We want the biaxial strain in the (001) plane that brings the band gap of ZrHfTi2S8 (Pm) to 0.358 eV, with a tolerance of 0.007 eV. To find it, we run calculations with PBEsol in VASP 6.6.1 at several settings. Keep in mind that results can be obtained for -3.6, -2.4, -1.2 and 0 % only, so those are the settings we can check.

The first run, at 0 %, gives 0.419 eV.
We began at one end of the range and got a value above the target. The search can only continue in one direction now. Trying -1.2 % gives 0.360 eV.
That is within the tolerance of the target, so no further runs are needed.